Crystals that contain aluminium: selection of a crystal with a given formation energy

For 15 crystals that contain aluminium, the task is to find one whose formation energy equals −0.6786 eV/atom within 0.0400 eV/atom, by calculating the formation energy of single candidates in MACE with MACE-MPA-0. For each candidate, the volume per atom has been obtained in earlier calculations. These values are listed here.

```
candidate            volume per atom (Å³)
LuAl7Au3 (R-3c)                    17.903
BaHfAl2O6 (Imm2)                   11.309
Ti12AlIn3N4 (Im-3m)                14.699
Zr4Al3Ga (Pmmm)                    19.181
AlInAs2 (R3m)                      26.285
ScAlGa2N4 (Cm)                      9.965
Ta3AlC4 (Cmmm)                     10.930
AlGa3Sb4 (R3m)                     29.835
HfVAlC (P3m1)                      14.386
YAl2N3 (Cmcm)                      11.058
AlCuPt2 (P4/mmm)                   14.089
AlGaInSb3 (Pmn2_1)                 31.761
HfTaAl4C5 (R3m)                    11.636
Sc2AlGaP4 (P3m1)                   23.595
Al3In2As5 (C2)                     25.613
```

For crystals that contain aluminium, earlier results indicate that the formation energy is mostly higher where the volume per atom is larger. The candidates are chosen on this basis.

A first calculation for AlGa3Sb4 gave a formation energy of −0.1636 eV/atom. To bring the value down, the search moved to a smaller volume per atom: Sc2AlGaP4, with 23.595 Å³, gave −0.6827 eV/atom. With this result inside the tolerance, the search among the crystals was concluded after two runs.